The search is for one of 10 crystals of space group Amm2 that contain oxygen with a band gap of 2.437 eV, give or take 0.100 eV. Each candidate is calculated in turn with WC in SIESTA.

From previous calculations, the candidates have these values of mean nearest-neighbour distance:

| candidate | mean nearest-neighbour distance (Å) |
|---|---|
| ScTaPb2O6 | 2.062 |
| Ta2NbVO10 | 1.819 |
| Sr2HfTiO6 | 2.084 |
| BaCaTi2O6 | 2.010 |
| BaCaCu2O4 | 2.044 |
| Ba2BiSbCl2O4 | 2.463 |
| BaSrZr2O6 | 2.237 |
| K2CuAuO4 | 2.073 |
| NbWO5 | 1.918 |
| HfPbO3 | 2.122 |

Among crystals of space group Amm2 that contain oxygen, a larger mean nearest-neighbour distance has mostly gone together with a larger band gap in earlier results. That helps decide which candidate to try.

1. The first candidate is Ba2BiSbCl2O4, with a band gap of 2.949 eV.
2. The result is above the target, so we turn to a crystal with a smaller mean nearest-neighbour distance, namely BaSrZr2O6 (2.237 Å), which gives 3.126 eV.
3. With BaSrZr2O6, the value moved away from the target rather than toward it. The mean nearest-neighbour distance is a guide, not the whole answer, so we carry on. To bring the value down toward the target, we pick a crystal with a smaller mean nearest-neighbour distance, namely HfPbO3 with 2.122 Å. It yields 2.522 eV.

This crystal fits the target of 2.437 eV, and the search ends here.